Which of 14 crystals that contain nickel has a formation energy of -0.362 eV/atom, within 0.070 eV/atom? The formation energy is calculated with PBEsol in Quantum ESPRESSO 7.5, one candidate at a time.

Previous calculations provide the mean nearest-neighbour distance of each candidate. They are listed in the table below.

| candidate | structure | mean nearest-neighbour distance (Å) |
|---|---|---|
| NiMo | P4/mmm | 2.60 |
| TiNi4SnO8 | F-43m | 1.95 |
| Ni2AuBi | F-43m | 2.76 |
| NiIrSi | Amm2 | 2.32 |
| Ti2NiPtGe2 | R3m | 2.44 |
| YAl4Ni3 | Im-3m | 2.67 |
| VNiPt | P4/nmm | 2.39 |
| Li2InNi | F-43m | 2.65 |
| Ni3PdGe4 | Pm | 2.36 |
| NiRh2O4 | spinel | 1.98 |
| In2NiSn | Heusler | 2.99 |
| CoNiRuGe6 | P3m1 | 2.43 |
| K2NiCl4 | P4/mmm | 2.46 |
| MnFe3NiPt | Pm | 2.41 |

For crystals that contain nickel, previous results suggest a simple guide: where the mean nearest-neighbour distance is larger, the formation energy is mostly higher as well. The candidates are picked with this in mind. First calculated is NiMo, and the result is 0.001 eV/atom. Since the result lies above the target, we turn to a crystal with a smaller mean nearest-neighbour distance. This is MnFe3NiPt, at 2.41 Å, and it gives 0.035 eV/atom. Contrary to the rule of thumb, MnFe3NiPt takes the value further from the target. Clearly the mean nearest-neighbour distance is not the only factor, and we go on. Since the result lies above the target, we turn to a crystal with a smaller mean nearest-neighbour distance. This is NiIrSi, at 2.32 Å, and it gives -0.479 eV/atom. Joining the last two results by a straight line, the target falls at a mean nearest-neighbour distance of roughly 2.34 Å. Among those left, Ni3PdGe4 with 2.36 Å is nearest, and its result is -0.386 eV/atom. With this result the search is complete, and this is the crystal that was looked for.